### Which of the crystals of space group Imm2 that contain sulfur has the wanted minimum optical phonon frequency

Problem: which of 8 crystals of space group Imm2 that contain sulfur has a minimum optical phonon frequency of 26 cm⁻¹, within 2 cm⁻¹? The minimum optical phonon frequency is calculated with SevenNet-0+D3(BJ) in SevenNet 0.13.0, one candidate at a time. The mean atomic mass of each candidate is already known:

\begin{tabular}{lr}
\hline
candidate & mean atomic mass (u) \\
\hline
WMo3Se2S6 & 68 \\
Be2HgSeS2 & 60 \\
Mo2TeS3 & 69 \\
Cd2HgSeS2 & 95 \\
Ti2SO & 36 \\
Mg5SeS4 & 33 \\
Mg2HgSeS2 & 65 \\
Zn5SeS4 & 53 \\
\hline
\end{tabular}

For crystals of space group Imm2 that contain sulfur, earlier results suggest that a higher mean atomic mass mostly comes with a lower minimum optical phonon frequency. The candidates are picked with this in mind.

For Cd2HgSeS2, the first candidate, the calculation gives 22 cm⁻¹. The result lies below the target, so Mo2TeS3, whose mean atomic mass is lower at 69 u, is tried. It gives 13 cm⁻¹. With Mo2TeS3, the result moved away from the target, which the rule of thumb did not predict. Mean atomic mass is not everything, and the search continues. Since the value is too low, the search moves to a lower mean atomic mass. The choice is Mg2HgSeS2 (65 u), which gives 47 cm⁻¹. The straight line through the last two points meets the target at a mean atomic mass near 67 u. The candidate closest to this is WMo3Se2S6 (68 u): 25 cm⁻¹. Since this result meets the target within the tolerance, this crystal is the answer.